**Screening crystals that contain gallium for a target mean nearest-neighbour distance**

The question here is which of 8 crystals that contain gallium has a mean nearest-neighbour distance of 2.094 Å, within 0.020 Å. The mean nearest-neighbour distance is calculated for one candidate at a time with MACE-MPA-0 in MACE. The following table lists the known mean atomic mass of each candidate.

\begin{tabular}{lrr}
\hline
candidate & structure & mean atomic mass (u) \\
\hline
AlGa2P3 & C222 & 43.2 \\
Sr3La3Ga2O10 & Fmm2 & 54.4 \\
Ga3CuP2Te2 & P-4m2 & 73.7 \\
Ga4InAs5 & I-4 & 76.8 \\
AlGa5N6 & R3 & 38.3 \\
GaAuGeTe2Se2 & C2 & 107.5 \\
GaNi3Hg2 & P4/mmm & 107.8 \\
GaAuTe2 & C2/m & 130.5 \\
\hline
\end{tabular}

For crystals that contain gallium, a higher mean atomic mass has mostly been found together with a larger mean nearest-neighbour distance in earlier results. The search uses this to decide which candidate to calculate next. The first candidate is GaNi3Hg2, whose mean nearest-neighbour distance comes out as 2.620 Å. Since the result lies above the target, a crystal with a lower mean atomic mass is taken next: Sr3La3Ga2O10, at 54.4 u, which gives 2.105 Å. Since the result lies within the tolerance around the target of 2.094 Å, this crystal is the one sought, and the search is complete.